## Finding the biaxial strain in the (0001) plane at which GaInO3 (P6_3/mmc) reaches a target effective hole mass

We look for the biaxial strain in the (0001) plane at which GaInO3 (P6_3/mmc) has an effective hole mass of 1.62 mₑ. A difference of 0.01 mₑ is allowed. The runs use PBE in CP2K. We can only run the calculation at -1.6, -0.8, 0, +0.8 and +1.6 %. No other settings are available.

Our first calculation is at +0.8 %. It yields 1.57 mₑ. The value is too low. We do not yet know the direction, so a second run is made at +1.6 %. The result is 1.55 mₑ. That step made things worse. We go the other way, to 0 %, which gives 1.59 mₑ. Still not there. We continue in the same direction to −0.8 %, which gives 1.62 mₑ. This is close enough to 1.62 mₑ. The search ends after four runs.